The question here was which of the 11 crystals of space group F-43m that contain molybdenum reaches a density of states near the Fermi level of 1.09 states/eV per atom to within 0.05 states/eV per atom. I used PBEsol in VASP and calculated the candidates one after the other. From earlier calculations, I already knew the volume per atom of each candidate. These values are listed here:

| candidate | volume per atom (Å³) |
|---|---|
| CoCuAgMo | 13.2 |
| AlCu2Mo | 13.3 |
| Co4WMo | 11.6 |
| TaIrWMo | 15.6 |
| TiCo4Mo | 11.6 |
| HfCo4Mo | 12.2 |
| LuNbMo4 | 17.6 |
| TiPt4Mo | 16.0 |
| TiIr4Mo | 15.4 |
| NbCo4Mo | 11.9 |
| YNbMo4 | 17.9 |

For crystals of space group F-43m that contain molybdenum, earlier results suggest that the density of states near the Fermi level is mostly lower when the volume per atom is larger. I used this rule to pick candidates. The search started with Co4WMo, whose density of states near the Fermi level turned out to be 1.68 states/eV per atom. Because the result was too high, I looked for a larger volume per atom and chose TiIr4Mo at 15.4 Å³. I got 1.30 states/eV per atom. Using the last two results for a linear estimate, I expected the target at a volume per atom of about 17.5 Å³. Among the remaining crystals, LuNbMo4 with 17.6 Å³ was the nearest, and its result was 0.52 states/eV per atom. A linear estimate from the last two results pointed to a volume per atom of about 16.0 Å³. I picked TiPt4Mo, with 16.0 Å³, as the closest remaining crystal and obtained 1.05 states/eV per atom. So this is the crystal I was searching for, and I stopped at this point.